The lattice parameter c of BaLiAs (P-6m2) as a function of pressure

The study seeks the pressure at which BaLiAs (P-6m2) has a lattice parameter c of 4.449 Å, within 0.003 Å. We run LDA in SIESTA 5.4.2 to find it. Runs are available at 0, 0.5, 1 and 1.5 GPa and at no other setting.

A first calculation at 0 GPa gives 4.467 Å. With the value too high, the study turns to the side that the physics favours, because pressure usually shortens the lattice parameters. It runs 1 GPa and obtains 4.432 Å.

The last two runs define a straight line that hits the target at about 0.51 GPa. We calculate at the nearest available setting, 0.5 GPa, which gives 4.449 Å. That meets the target of 4.449 Å within the tolerance, and the search stops after three runs.